**Locating a crystal with a set minimum optical phonon frequency among crystals of space group R3**

Calculations with PET-OMat-S in UPET are made for one candidate at a time to find which of 13 crystals of space group R3 has a minimum optical phonon frequency of 125.36 cm⁻¹ to within 4.00 cm⁻¹.

For each candidate, the bulk modulus from earlier calculations is as follows.

```
candidate   bulk modulus (GPa)
SrFeReAsO6               69.96
TiAl2BiO6               161.91
Fe4Si3Ge                196.64
Li2TiWO6                 85.19
Ge7C5                   121.55
Pd4Se3S5                 85.50
ScIn3O6                 154.42
Al4NiCu3                124.34
V3NiSi4                 167.89
Sc2TiBiO6               130.61
Sc2CrFeO6               174.05
Ni3RuSn4                118.82
Fe3PdPt3                179.47
```

Among crystals of space group R3, a higher bulk modulus has mostly gone with a higher minimum optical phonon frequency in earlier results, and the search uses this to choose the next candidate. The first candidate is Ge7C5. Its minimum optical phonon frequency comes out as 106.09 cm⁻¹. The value falls short of the target. Next is Sc2TiBiO6, which has a higher bulk modulus (130.61 GPa). Result: 80.90 cm⁻¹. Against the rule of thumb, the result for Sc2TiBiO6 increased the distance to the target. Bulk modulus does not account for everything, so further candidates are calculated. Since the result is below target, Sc2CrFeO6 is chosen for its higher bulk modulus of 174.05 GPa. It gives 185.17 cm⁻¹. A straight line through the last two results puts the target at a bulk modulus of about 149.13 GPa. Of the remaining candidates, ScIn3O6 (154.42 GPa) is nearest. It gives 123.72 cm⁻¹. This crystal meets the target, and no further candidates need to be checked.